The aim is to find the biaxial strain in the (001) plane at which the band gap of AlGaO3 (Cm) reaches 2.94 eV, within 0.01 eV. Calculations with PBE in VASP 6.6.1 are used to answer this. The choice is limited to -0.5, 0, +0.5 and +1 %, because runs were possible only at these settings.

We start at 0 %, which gives 2.99 eV. Because the value is too high and one run gives no direction, a second calculation is done at +0.5 %. The result is 2.94 eV. The result lies close enough to 2.94 eV to count as a match, and the search stopped here.